**Finding the biaxial strain in the (100) plane that gives Zr2Nb3C2N3 (I4mm) a chosen mean nearest-neighbour distance**

The aim here is to find the biaxial strain in the (100) plane at which Zr2Nb3C2N3 (I4mm) has a mean nearest-neighbour distance of 2.176 Å, within 0.003 Å. The mean nearest-neighbour distance was calculated with PET-MAD-S 1.6 in UPET. The setting can take only the values -3, -1.5, 0, +1.5 and +3 %, and no other values were available for the calculations.

The first run, at +3 %, gives 2.242 Å. Our value is too high. We know that stretching a crystal usually moves its atoms apart, so the next setting to try is +1.5 %, and it yields 2.230 Å. The value approached the target without reaching it, so the next run is further along, at 0 %. This yields 2.216 Å. The linear estimate based on the last two runs is about -4.3 %. At -3 %, the nearest setting available, the result is 2.174 Å. This is within the tolerance of the target, and the search ends here.

The following table gives the complete list of runs, kept in the order in which they were done.

```
strain (%)	mean nearest-neighbour distance (Å)
3	2.242
1.5	2.230
0	2.216
-3	2.174
```